We search 10 crystals that contain silicon for a band gap of 4.966 eV, within 0.200 eV, calculating one candidate at a time with WC in GPAW. The crystal structures were relaxed beforehand with PBE. The table below gives the known mean atomic mass of every candidate.

| candidate | mean atomic mass (u) |
|---|---|
| NiPdPt2Si4 (Pm) | 83.45 |
| ZnSiN2 (Pna2_1) | 30.37 |
| SiGeO4 (P2/c) | 27.45 |
| Li2Si2O5 (Ccc2) | 16.67 |
| MgSiO3 (R3c) | 20.08 |
| SiO2 (P6_222) | 20.03 |
| HfTiSi2Ge2 (P2) | 71.30 |
| Si3SnO8 (C2) | 27.58 |
| HfSiO4 (Pmc2_1) | 45.10 |
| SiPbO4 (P2_1) | 49.88 |

Since earlier results for crystals that contain silicon mostly pair a higher mean atomic mass with a smaller band gap, the candidates are chosen accordingly.

For the first candidate, SiGeO4, the band gap comes out as 2.837 eV.

Being below the target, this calls for a lower mean atomic mass. Li2Si2O5, at 16.67 u, gives 5.312 eV.

A straight line through the last two results puts the target at a mean atomic mass of about 18.18 u. Of the remaining candidates, SiO2 comes nearest (20.03 u) and gives 5.768 eV.

Against the rule of thumb, the value for SiO2 departs from the target. The mean atomic mass is therefore only a partial guide, and the search continues. Being above the target, this calls for a higher mean atomic mass. MgSiO3, at 20.08 u, gives 5.048 eV.

This result lies within the tolerance, so this crystal is the one looked for.